## Pressure as a handle on the maximum atomic spin moment of CeO (R3m)

The question is at which pressure the maximum atomic spin moment of CeO (R3m) reaches 0.782 μB, within 0.020 μB. I answered it with PBEsol calculations in VASP. We can only run at 0, 3, 6 and 9 GPa, which means the closest match among those is the best we can report.

The first run, at 0 GPa, gives 0.840 μB. That first value was too high, and because it came from the setting at the edge of the range, there's just one direction left to try. 6 GPa came next and gave 0.739 μB. Going by a straight line through the previous two points, the target should be near 3.4 GPa. At 3 GPa, the nearest setting on offer, the result is 0.786 μB. Good enough, as it's inside the tolerance, and the search ends there.